# Searching films with (11-20) faces for a given surface energy

Here the task is to find, among 13 films with (11-20) faces, a crystal whose surface energy is 0.7 J/m², with a tolerance of 0.1 J/m². Each candidate is calculated separately with r2SCAN, running the unnamed code. For each candidate the mean nearest-neighbour distance is already available from earlier calculations. I list them here.

```
candidate         crystal structure    film  mean nearest-neighbour distance (Å)
Hf2CN4(11-20)                 P-3m1   3.5 Å                               1.6602
Y2GaInN4(11-20)                R-3m   8.4 Å                               2.1266
GaCdSbSe(11-20)                 R3m  10.8 Å                               2.5400
AlInP2(11-20)                  P3m1  10.0 Å                               2.3919
AlGa4P5(11-20)                  R3m   5.8 Å                               2.3345
ScZnGaO4(11-20)                 R3m   8.2 Å                               1.9266
ZnInAsTe(11-20)                 R3m  10.7 Å                               2.5259
WMoN2(11-20)                   P3m1   4.4 Å                               1.9633
MoN(11-20)                  WC type   4.3 Å                               2.0876
NbWCN(11-20)                   P3m1   8.7 Å                               2.1202
MgZn4Te5(11-20)                 R3m   6.5 Å                               2.6148
Si6GeC(11-20)                   R3m   7.4 Å                               2.1623
Zr3NbC2N2(11-20)               R-3m   4.8 Å                               2.1976
```

Earlier results tell me that, for films with (11-20) faces, the surface energy mostly goes down when the mean nearest-neighbour distance goes up. This guides which candidate I try next. For Zr3NbC2N2(11-20), the first candidate, I find 3.2 J/m². That is too high, so I turn to a crystal with a larger mean nearest-neighbour distance: MgZn4Te5(11-20), at 2.6148 Å. It gives 0.3 J/m². From a linear estimate based on the last two results, the target should lie near a mean nearest-neighbour distance of 2.5573 Å. The closest remaining candidate is GaCdSbSe(11-20) (2.5400 Å). It gives 0.4 J/m². A linear estimate from the last two runs gives a mean nearest-neighbour distance of about 2.3156 Å. The closest candidate still available is AlGa4P5(11-20), at 2.3345 Å, and it comes out at 1.0 J/m². Drawing a straight line through the two latest points, I expect the target at a mean nearest-neighbour distance of about 2.4373 Å. I take AlInP2(11-20), at 2.3919 Å, the nearest one left, and obtain 0.7 J/m². That meets the target 0.7 J/m² within the tolerance, so the search ends with this crystal.